## Data on CeRu4P12 (Im-3): pressure and the resulting maximum zone-centre phonon frequency without LO shift

The question is which pressure gives CeRu4P12 (Im-3) a maximum zone-centre phonon frequency without LO shift of 426.08 cm⁻¹, within 1.00 cm⁻¹. It is answered by calculations with MACE-MPA-0, carried out in MACE 0.3.16. Calculations are available only at the following settings: 0, 2, 4, 6 and 8 GPa.

The first setting tried is 0 GPa, and the value there is 411.48 cm⁻¹. The search proceeds to 4 GPa and obtains 426.02 cm⁻¹. This follows from the first run, made at the edge of the range, having returned too low a value, which left only one side to explore. This is within the tolerance, and the search ends after two runs.